**Searching among crystals that contain oxygen for a target band gap**

Here the question was which of 8 crystals that contain oxygen reaches a band gap of 3.669 eV, to within 0.100 eV. The candidates were done one after another with HSE06@PBE in GPAW 26.7.0. The structures were not relaxed with the same method. That step had been done with r2SCAN beforehand.

Before starting, we already had the mean atomic mass for all candidates, given in the following table.

| candidate | mean atomic mass (u) |
|---|---|
| SrCO3 (R-3c) | 29.5 |
| SnO2 (P6_422) | 50.2 |
| NaHSO4 (P2_1/c) | 17.2 |
| MgGeO3 (R32) | 29.0 |
| GeC3O8 (C2) | 19.7 |
| Ba4Zr2HfPbO12 (I4/mmm) | 65.5 |
| BaNaLaTeO6 (F-43m) | 52.3 |
| LaSO (Cmce) | 62.3 |

A helpful pattern from earlier work on crystals that contain oxygen is that those with a higher mean atomic mass mostly have a smaller band gap. We can use that to decide which candidate to try.

I started with MgGeO3, which gives 4.905 eV. This is more than the target, which points toward a higher mean atomic mass. SnO2, with 50.2 u, gives 3.690 eV. That is close enough to 3.669 eV, so the search stops with this crystal.